# Tuning the minimum direct gap of SiGe (R-3m) by thickness of a hydrogen-capped film with (11-20) faces

Goal: a minimum direct gap of 1.36 eV for SiGe (R-3m), within 0.06 eV, by choice of thickness of a hydrogen-capped film with (11-20) faces. The runs are done with LDA in SIESTA. The crystal structures were relaxed with PBE before these calculations. Only the settings 4, 6, 7.9 and 9.9 Å are available for runs.

At 9.9 Å, the first calculation yields 0.91 eV. The first result, taken at an end of the range, was too low. This leaves only one direction open. Running with 6 Å gives 1.39 eV. The result lies within the tolerance, and the target of 1.36 eV is met after two runs.